# Setting strain along [010] under uniaxial stress to reach a chosen minimum direct gap in Si3Sn2C5 (Cm)

This brief records a search for the strain along [010] under uniaxial stress that brings the minimum direct gap of Si3Sn2C5 (Cm) to 1.591 eV, to within 0.010 eV, using PBE as implemented in VASP 6.6.1. The admissible settings are limited to -2.4, -1.2, 0, +1.2 and +2.4 %.

The search begins at 0 %, which gives 1.671 eV. The first value lies above the target. To determine which way to proceed, a second calculation is made at +1.2 %, giving 1.731 eV. On a linear estimate from the last two runs, about -1.6 % is required. The run at -1.2 %, closest to this, gives 1.593 eV. With this result inside the tolerance, the search stops.

The runs described above are collected in the table that follows, ordered as they were performed.

```
strain (%)  minimum direct gap (eV)
0                             1.671
1.2                           1.731
-1.2                          1.593
```